Using r2SCAN in GPAW, we calculate the density of states near the Fermi level of 12 crystals of space group R-3m that contain tellurium one at a time until one reaches 0.23 states/eV per atom, within 0.02 states/eV per atom. All calculations start from crystal structures that were first relaxed with PBEsol.

The table below lists the mean atomic mass of each candidate, which is already known.

```
candidate  mean atomic mass (u)
AgSbTe2                   121.2
ZnCrTe2                    93.1
MnZnTe2                    93.9
AlCuTe2                    86.4
GaInTe2                   109.9
Co3Sn2Te2                  95.6
CuSbTe2                   110.1
ZnCoTe2                    94.9
LiVTe2                     78.3
Ag2TeSe                   105.6
ZnPbTe2                   131.9
NiSnTe2                   108.2
```

The choice of candidates is guided by earlier results for crystals of space group R-3m that contain tellurium, in which a higher mean atomic mass usually came with a lower density of states near the Fermi level.

For CuSbTe2, the first candidate, the calculated density of states near the Fermi level is 0.32 states/eV per atom. Being above the target, this result leads us to AgSbTe2, which has a higher mean atomic mass of 121.2 u. The calculation returns 0.23 states/eV per atom. That crystal meets the target within the tolerance, so the search concludes here, having taken two runs.